The target was a density of 5.82 g/cm³ for CdTe (zinc blende), within 0.01 g/cm³, reached by varying the biaxial strain in the (001) plane. The calculations used r2SCAN+D3(BJ) in GPAW 26.7.0. Runs were possible only at -1.5, -0.75, 0, +0.75 and +1.5 %.

The search started at 0 %, which gave 5.80 g/cm³.

The value so far was too low. Since stretching a crystal usually lowers its density, the next run used -0.75 %, which gave 5.82 g/cm³.

This was close enough to 5.82 g/cm³ to end the search. In total it took two runs.